### Adjusting isotropic strain to reach a target volume per atom in HgI2 (2H-MoS2 type)

We want the isotropic strain at which HgI2 (2H-MoS2 type) has a volume per atom of 31.7 Å³, to within 0.5 Å³. The runs below use r2SCAN+rVV10 in the unnamed code. Keep in mind that the calculations are available at -4.21, 0, +1.4 and +4.21 % and at no other settings.

Run 1 is at +4.21 % and yields 40.6 Å³. The current value is too high, and a stretched lattice has more volume per atom. This points to 0 % as the next setting. The run gives 35.9 Å³. Fitting a straight line to the last two runs gives about -3.8 %. The nearest available setting, -4.21 %, yields 31.5 Å³. This falls inside the tolerance, so no further runs are needed. In total the search took three runs.